# Search among crystals of space group R-3m for a target Fermi velocity

Among 9 crystals of space group R-3m, we looked for a Fermi velocity of 2.9 ×10⁵ m/s to within 0.2 ×10⁵ m/s, calculating one candidate at a time with PBE in GPAW. All calculations started from structures that had been relaxed with PBEsol. We used the known mean atomic mass of the candidates, listed here.

| candidate | mean atomic mass (u) |
|---|---|
| TiVSi2 | 38.7 |
| PtTe | 161.3 |
| TiNbSi2 | 49.2 |
| Zr2NO | 53.1 |
| GaCo | 64.3 |
| V2SiC | 35.5 |
| In2CS | 68.4 |
| Ta2BP | 100.9 |
| TiTaSi2 | 71.2 |

Among crystals of space group R-3m, a higher mean atomic mass had mostly gone with a higher Fermi velocity in earlier results, and we chose candidates accordingly.

A first calculation for GaCo gave 3.8 ×10⁵ m/s. Since the result was too high, we chose TiNbSi2, with a lower mean atomic mass (49.2 u). Its result was 3.6 ×10⁵ m/s. The value was above the target. We moved to a lower mean atomic mass and took V2SiC (35.5 u), which gave 2.9 ×10⁵ m/s. It was within the tolerance, so this crystal was the one sought and the search stopped.